**Crystals that contain iron: finding a crystal by its net spin moment per atom**

Among 11 crystals that contain iron, find one with a net spin moment per atom of 1.604 μB to within 0.050 μB. Each candidate needs its own LDA calculation in FLEUR. The geometries come from an earlier relaxation with PBE.

Below is the density of states near the Fermi level for each candidate. These values come from earlier calculations.

| candidate | DOS within 0.2 eV of the Fermi level (states/eV per atom) |
|---|---|
| MnFe2Pt3 (P2/m) | 0.8 |
| MnFeNi3Pd3 (P-4m2) | 0.8 |
| ScFe5 (P6/mmm) | 1.0 |
| MnFe2Ni3 (P2/m) | 1.1 |
| FeAu4 (R-3m) | 0.6 |
| FeCo2Ni (P3m1) | 1.0 |
| Fe2CoPd (P4/mmm) | 0.8 |
| SrCaFe2O6 (P4/mmm) | 0.2 |
| Fe2Ni (antifluorite) | 1.3 |
| FeCoB2 (P2_1/m) | 0.7 |
| FeCo3 (P4/mmm) | 1.2 |

For crystals that contain iron, earlier results link density of states near the Fermi level and net spin moment per atom. Where the density of states near the Fermi level is higher, the net spin moment per atom is mostly larger too. That steers the search. The first candidate is ScFe5. Its net spin moment per atom comes out at 1.370 μB. The value falls short. We choose MnFe2Ni3 next, since its density of states near the Fermi level, 1.1 states/eV per atom, is higher. It gives 1.611 μB. That matches 1.604 μB. The search ends after two runs.